The search covers 13 crystals that contain gallium. For each candidate, SIESTA 5.4.2 calculates the band gap with PBE. The target is 2.4 eV, with a tolerance of 0.1 eV. The table below gives the known mean nearest-neighbour distance of each candidate. The values are taken from earlier calculations.

\begin{tabular}{lrr}
\hline
candidate & structure & mean nearest-neighbour distance (Å) \\
\hline
Sc3GaN4 & R-3m & 2.225 \\
Al2Ga2SiO8 & C2/m & 1.839 \\
Ga2PN & P3m1 & 2.103 \\
ZrHf5Ga2N2 & Cm & 2.366 \\
AlGa2N3 & Cc & 1.928 \\
Ga2In3AsN6 & P3m1 & 2.057 \\
GaAuO2 & P6\_3/mmc & 2.055 \\
ScZnGaO4 & R3m & 1.995 \\
Al2GaIn3As3P3 & Cm & 2.464 \\
Al3Ga4As4P3 & R3m & 2.431 \\
ZnAlGaO4 & Imma & 1.960 \\
Al3Ga3Bi2SbAs3 & Cm & 2.577 \\
Al3Ga2InPN5 & Cm & 1.997 \\
\hline
\end{tabular}

For crystals that contain gallium, earlier results show a trend. Where the mean nearest-neighbour distance is larger, the band gap is mostly smaller. The choice of candidates follows this trend.

1. Candidate one is Ga2PN. It yields 0.0 eV.
2. The result lies below the target. The search moves to a smaller mean nearest-neighbour distance. The next candidate is Al2Ga2SiO8, with 1.839 Å. It yields 3.1 eV.
3. Fitting a straight line to the last two results gives a mean nearest-neighbour distance of about 1.899 Å. Of the candidates left, AlGa2N3 is closest, with 1.928 Å. It yields 2.3 eV.

Its result matches the target of 2.4 eV within the tolerance. This crystal is the one sought.